Find the share of N replaced by C for which the volume per atom of Nb4N5 (I4/m) is 11.80 Å³, to within 0.04 Å³. The volume per atom comes from PBE calculations in CP2K. The available settings are 0, 20, 80 and 100 %. There are no runs at any other setting.

We start at 100 %. That gives 12.26 Å³. Too high at an extreme setting means the search can only move one way. The next run uses 20 % and returns 11.77 Å³.

That is within the tolerance, so the search stops here. Interpolated between the runs, the setting for exactly 11.80 Å³ is about 24.9 %.